The 12 crystals of space group Pm considered here are calculated one at a time with SevenNet-0 in SevenNet, until one gives a shear modulus of 44.04 GPa within 2.00 GPa. The volume per atom of each candidate is known from earlier calculations and is listed below.

| candidate | volume per atom (Å³) |
|---|---|
| Si4GeSnN8 | 11.888 |
| W2GeSnO10 | 18.203 |
| Mn3CoB4 | 8.120 |
| NiPdRu2Si4 | 13.606 |
| Ni3Pd2Ir3Si4 | 13.194 |
| MnPb3Te2Se2 | 31.799 |
| MgZnCd2O4 | 14.435 |
| HfCo2PdSi4 | 13.868 |
| WSnO5 | 14.274 |
| PdPt2IrSi4 | 15.152 |
| Co3PdSiGe | 12.231 |
| Ga2In2SbP3 | 25.338 |

The choice is guided by earlier results for crystals of space group Pm, in which a larger volume per atom is mostly accompanied by a lower shear modulus.

1. MgZnCd2O4 is taken first. Its shear modulus is 28.32 GPa.
2. The value lies below the target, so Mn3CoB4, whose volume per atom of 8.120 Å³ is smaller, is calculated next, giving 74.34 GPa.
3. From the last two results, a linear estimate suggests a volume per atom of about 12.278 Å³. The remaining candidate nearest to this is Co3PdSiGe (12.231 Å³), giving 44.40 GPa.

This crystal meets the target within the tolerance and is the one sought, found after three runs.